### Target in-plane stress for CsPbBrCl2 (P4/mmm): search over biaxial strain in the (100) plane

Calculations with PBE in Quantum ESPRESSO are used to determine the biaxial strain in the (100) plane at which the in-plane stress of CsPbBrCl2 (P4/mmm) equals 1.1 GPa, within 0.1 GPa. Calculations are available only at the following settings: -2.4, -1.2, +1.2 and +2.4 %.

The first run, at -2.4 %, gives -1.4 GPa. It is known that more stretching needs more tensile stress. As the value was too low, the search moved to +1.2 %, and the result was 0.6 GPa. Linear estimation from the last two runs places the target near +2.1 %. The closest available setting, +2.4 %, gives 1.1 GPa. This is within the tolerance, and the search was stopped after three runs.